Suppose we need LaSO (Cmce) with a longitudinal speed of sound of 3.95 km/s, within 0.06 km/s. Which share of S replaced by Te achieves this? Calculations with MACE-MPA-0 in MACE will tell. Calculations are available only at the following settings: 25, 50, 75 and 100 %.

We begin at 100 % and obtain 3.71 km/s. Since the opening run sat at an end of the available settings and fell short of the target, the search can move in one direction only. The next candidate is 50 %, which yields 4.53 km/s.

The linear estimate from the last two runs is about 85 %. Taking the nearest setting, 75 %, we find 3.97 km/s. Since this result is within the tolerance of the target, no further run is needed.